# Finding the thickness of a film with (10-10) faces that gives ZnS (P6_3mc) the band gap we want

I searched for the thickness of a film with (10-10) faces at which the band gap of ZnS (P6_3mc) is 1.85 eV, give or take 0.01 eV, using PBE in the unnamed plane-wave code. Only 6.7, 10, 13.3 and 16.7 Å are available as settings for these runs.

First I tried 10 Å and got 1.91 eV.

Too high, but with only one run I couldn't tell which way to move. A second run at 6.7 Å gave 2.14 eV.

On the other side, at 13.3 Å, the result was 1.85 eV, after the last step had gone the wrong way.

Since that falls inside the tolerance, no further runs were needed. In total it took three runs.